The goal is to find the pressure that gives GeSn3O4 (Cm) a density of 6.187 g/cm³, within 0.020 g/cm³. Calculations with rVV10 in the unnamed plane-wave code are used for this. The set of possible settings is 0, 1, 2 and 3 GPa, and no others can be run.

The first calculation is at 0 GPa. The result is 5.726 g/cm³.

So far the result is too low. Since pressure raises the density, the next setting should be 1 GPa. The run with 1 GPa gives 5.933 g/cm³.

I drew a straight line through the last two results. It meets the target at about 2.2 GPa. The nearest setting is 2 GPa, which gives 6.112 g/cm³.

The last change helped, but the target is still not met. The next setting, 3 GPa, goes further in the same direction. It gives 6.232 g/cm³.

The target of 6.187 g/cm³ cannot be met with the available settings. It lies between the results of the neighbours 2 GPa and 3 GPa. Both results are outside the tolerance. The nearest is 3 GPa, at 6.232 g/cm³. The target would be reached at about 2.6 GPa on a straight line between them.